I search for the biaxial strain in the (111) plane that brings the maximum zone-centre phonon frequency without LO shift of Mg3CdS4 (P-43m) to 348 cm⁻¹ ± 3 cm⁻¹, calculating with PBEsol in VASP. Available settings: -4.5, -3, -1.5 and 0 %. Calculations at other settings are not possible.

Starting at -1.5 %, I get 353 cm⁻¹. That is too high, and one run does not show which way to go, so I try -3 %. It gives 365 cm⁻¹. That moved away from the target. The next run is on the other side, at 0 %, and gives 340 cm⁻¹. Outcome: no suitable setting. -1.5 % and 0 % are neighbouring settings whose results enclose 348 cm⁻¹, but each misses the tolerance. Best of the two is -1.5 % (353 cm⁻¹). By linear interpolation the target would be met at about -0.9 %.

The table below lists every run described above, in the order I made them.

| strain (%) | max. phonon at Γ, no LO shift (cm⁻¹) |
|---|---|
| -1.5 | 353 |
| -3 | 365 |
| 0 | 340 |